## Finding the thickness of a film with (110) faces that gives Co2Cu (I4/mmm) a chosen net spin moment per atom

For Co2Cu (I4/mmm) we are looking for the thickness of a film with (110) faces that gives a net spin moment per atom of 1.144 μB, with a tolerance of 0.002 μB. The calculations use PBE in GPAW. The settings we can run are 3.6, 5.4, 7.2 and 9 Å, and those are the only ones available to us.

A first run at 5.4 Å gives 1.205 μB.

The value is above the target, and one point doesn't show us the direction. A second run at 9 Å gives 1.140 μB.

Since the results at 5.4 Å and 9 Å fall on opposite sides of the target, we go to 7.2 Å, between the two. That gives 1.144 μB.

That is within the tolerance of the target, so the search ends here.